Which of 16 sheets that contain selenium has an effective electron mass of 0.300 mₑ, within 0.030 mₑ? We calculate the effective electron mass for one candidate at a time, using LDA in CP2K 2026.2.

Below is the band gap of each candidate. These numbers are from earlier calculations.

```
candidate           form  band gap (eV)
MoSe2           5 layers          0.808
ZnSnSe2     single layer          1.088
BiSbTe2Se       2 layers          0.420
In4TeSeS2   single layer          1.331
Al2SeS          3 layers          1.383
Mo4Te4Se3S  single layer          1.297
Bi2Se3      single layer          0.818
SiSn3Se4S4  single layer          0.572
Sc2TeSeS    single layer          0.886
Mo4Te4SeS3  single layer          1.102
SiSeS       single layer          0.563
Mo2SeS3     single layer          1.779
BiPTe2Se    single layer          0.645
SnSe2           3 layers          0.536
Al4TeSeS2   single layer          1.392
AlSe            3 layers          1.257
```

Among sheets that contain selenium, a larger band gap mostly goes with a larger effective electron mass. This is known from earlier results. It guided my choice. We start with Mo2SeS3. The result is 0.530 mₑ. The result is above the target. The next candidate should have a smaller band gap. We choose Al4TeSeS2, at 1.392 eV. It gives 0.415 mₑ. We draw a straight line through the last two results. It meets the target at a band gap of about 1.005 eV. The nearest remaining crystal is ZnSnSe2 (1.088 eV). Its result is 0.385 mₑ. This is too high. So we pick a crystal with a smaller band gap: Sc2TeSeS, with 0.886 eV. It gives 0.706 mₑ. Sc2TeSeS did not behave as expected. Its result is further from the target. This shows that band gap is not the only factor. We keep searching. Since the result is too high, we look for a smaller band gap. BiSbTe2Se has 0.420 eV. Its result is 0.092 mₑ. Fitting a straight line to the last two results, we expect the target at a band gap of about 0.578 eV. The best match left is SiSn3Se4S4, with 0.572 eV. This gives 0.319 mₑ. This result is within the tolerance, so the search is over. This is the crystal we wanted.